### Candidates among crystals that contain barium with a prescribed band gap

Calculations with HSE06 in VASP, performed for one candidate at a time, were used to find which of 12 crystals that contain barium has a band gap of 3.17 eV, within 0.20 eV.

Earlier calculations provide the mean nearest-neighbour distance for every candidate, as given below.

```
candidate                   mean nearest-neighbour distance (Å)
BaCa2PbBiSbS (I4mm)                                        2.91
Ba2BiSbO6 (R-3)                                            2.18
BaTiSe3 (P4mm)                                             2.65
BaTiSe3 (cubic perovskite)                                 2.72
Ba3Se2S (Immm)                                             3.25
Ba2LaTaO6 (C2/m)                                           2.18
Ba2TaBiO6 (C2/m)                                           2.17
BaSrScNbO6 (R3)                                            2.14
Ba2TaAlO6 (Fm-3m)                                          2.15
Ba2LaRuO6 (R-3)                                            2.15
BaCaSn2O6 (P4/mmm)                                         2.20
BaO (rock salt)                                            2.76
```

For crystals that contain barium, earlier results indicate that the band gap is mostly smaller where the mean nearest-neighbour distance is larger. This served as a guide in the search. We began with Ba2TaBiO6, whose band gap comes out as 3.53 eV. Being too high, the value calls for a larger mean nearest-neighbour distance. For BaCaSn2O6, with 2.20 Å, the result is 3.07 eV. With this result within the tolerance, the crystal meets the target of 3.17 eV, and no further candidates were examined.